Using GPAW 26.7.0 with PBE, we determine the pressure at which the volume per atom of Ba3Ti2SnO9 (P4/mmm) comes to 13.608 Å³, allowing a tolerance of 0.060 Å³. Runs are limited to 0, 4, 8 and 16 GPa, and no intermediate settings are available.

Starting at 4 GPa, we obtain 13.243 Å³.

So far the value is too low. It is known that pressure lowers the volume per atom. The search therefore moves to 0 GPa, which gives 13.574 Å³.

With this, the target of 13.608 Å³ is met within the tolerance, and the search stops here.